Worked exercise: searching crystals that contain aluminium for a given minimum direct gap

Our target is a minimum direct gap of 8.021 eV, with a tolerance of 0.100 eV. The candidates are 8 crystals that contain aluminium. We compute their minimum direct gaps one by one with PBE0 in VASP. Before these calculations, all structures had been relaxed with PBE.

Each candidate's mean atomic mass is given below. These values are known before the search begins.

```json
[
  {"candidate": "YScAl2N4", "structure": "Pmm2", "mean atomic mass (u)": 30.48},
  {"candidate": "ScAlInN3", "structure": "P3m1", "mean atomic mass (u)": 38.13},
  {"candidate": "Al2SiO5", "structure": "C2/c", "mean atomic mass (u)": 20.26},
  {"candidate": "AlGaInAs3", "structure": "P3m1", "mean atomic mass (u)": 72.72},
  {"candidate": "Al3GaSe6", "structure": "R3", "mean atomic mass (u)": 62.45},
  {"candidate": "ScAlN2", "structure": "P4/mmm", "mean atomic mass (u)": 24.99},
  {"candidate": "LaScAl2O6", "structure": "P4/mmm", "mean atomic mass (u)": 33.38},
  {"candidate": "Ca2TaAlO6", "structure": "P4/mmm", "mean atomic mass (u)": 38.41}
]
```

Among crystals that contain aluminium, a higher mean atomic mass mostly goes with a smaller minimum direct gap. This is known from earlier results. It helps us choose the next candidate.

We start with ScAlInN3. The calculation gives 4.265 eV. This is too low. So we choose a crystal with a lower mean atomic mass: Al2SiO5, with 20.26 u. It gives 8.078 eV. The tolerance is met. We have found the crystal after two runs.